Which of 12 crystals that contain molybdenum has an elastic constant C13 of 19.48 GPa, within 0.30 GPa? I calculate the elastic constant C13 candidate by candidate with PET-OMat-S+D3(BJ) in UPET.

The table below lists the formation energy of each candidate, taken from earlier calculations.

\begin{tabular}{lrr}
\hline
candidate & structure & formation energy (eV/atom) \\
\hline
MoSeS & R3m & -0.845 \\
Mo4Te3Se5 & P3m1 & -0.511 \\
WMoTe2S2 & P-6m2 & -0.480 \\
WMo3Se2S6 & P-6m2 & -0.891 \\
WMoTe4 & P-6m2 & -0.181 \\
WMo3S8 & P-6m2 & -0.996 \\
Mo4Te3Se4S & P3m1 & -0.544 \\
Mo4Te4Se3S & P3m1 & -0.488 \\
MoTeSe & P-6m2 & -0.459 \\
MoTeS & R3m & -0.603 \\
W2Mo2Te3Se5 & P3m1 & -0.434 \\
MoSe2 & P6\_3/mmc & -0.684 \\
\hline
\end{tabular}

Guide for the search: among crystals that contain molybdenum, earlier results show that a higher formation energy mostly comes with a higher elastic constant C13.

1. The first candidate is MoSeS, which gives 17.95 GPa.
2. Since the result falls short of the target, I choose MoSe2, with a higher formation energy of −0.684 eV/atom. It yields 16.34 GPa.
3. The result for MoSe2 moved away from the target, against the rule of thumb. The formation energy is clearly not all that counts. I continue the search. Since the result falls short of the target, I choose Mo4Te3Se5, with a higher formation energy of −0.511 eV/atom. It yields 14.54 GPa.
4. With Mo4Te3Se5, the value moved away from the target. This shows that the formation energy is not the only thing that counts. I continue. Since the result falls short of the target, I choose WMoTe4, with a higher formation energy of −0.181 eV/atom. It yields 21.11 GPa.
5. The last value is too high. I continue with MoTeSe, whose formation energy of −0.459 eV/atom is lower, and get 19.63 GPa.

That matches the target of 19.48 GPa within the tolerance, and I stop after five runs.